The task is to find which of 14 crystals of space group C2/m has a formation energy of -1.3244 eV/atom, within 0.1000 eV/atom. The formation energy is calculated with SevenNet-0+D3(BJ) in SevenNet 0.13.0, one candidate at a time. For every candidate the mean atomic mass is already known, and the table below lists it.

| candidate | mean atomic mass (u) |
|---|---|
| Sr2CaTeO6 | 43.89 |
| Sc3Al2N5 | 25.89 |
| Lu2ScAlO6 | 51.79 |
| Zr2HfSiO8 | 43.08 |
| AlInSi2O7 | 28.18 |
| Bi4Se3S3 | 116.90 |
| CaCdCl4 | 49.05 |
| Na2CeYSe4 | 73.86 |
| Sr2HfSnO6 | 56.84 |
| RbAuI3 | 132.63 |
| Hf2SnS6 | 74.23 |
| GaTe | 98.66 |
| La2YCu3O6 | 54.45 |
| ScGa2Cu3O6 | 39.25 |

The choice is guided by what earlier results show for crystals of space group C2/m: a higher mean atomic mass usually comes with a higher formation energy. For La2YCu3O6, the first candidate, the calculation gives a formation energy of -2.3512 eV/atom. The result lies below the target. We therefore turn to a crystal with a higher mean atomic mass, namely GaTe (98.66 u), and obtain -0.3127 eV/atom. Joining the last two results by a straight line, we expect the target at a mean atomic mass of about 76.72 u. Among those left, Hf2SnS6 (74.23 u) is nearest and gives -1.3127 eV/atom. Its result lies within the tolerance of the target, so this is the crystal sought, found after three runs.